The aim is a density of 8.04 g/cm³ for PdSb2 (C2/c), within 0.01 g/cm³, and the setting to vary is the biaxial strain in the (001) plane. Each run is a PBEsol calculation in Quantum ESPRESSO 7.5. My calculations are limited to the following settings: -3.6, -2.4, -1.2 and 0 %.

Starting at 0 %, I find 7.86 g/cm³. So far the result is too low, and I know that stretching a crystal usually lowers its density. That points me to -1.2 %. It gives 7.95 g/cm³.

A linear estimate based on the last two runs points to about -2.4 %. At -2.4 %, the nearest available setting, the result is 8.04 g/cm³. That is within the tolerance, so I stop here.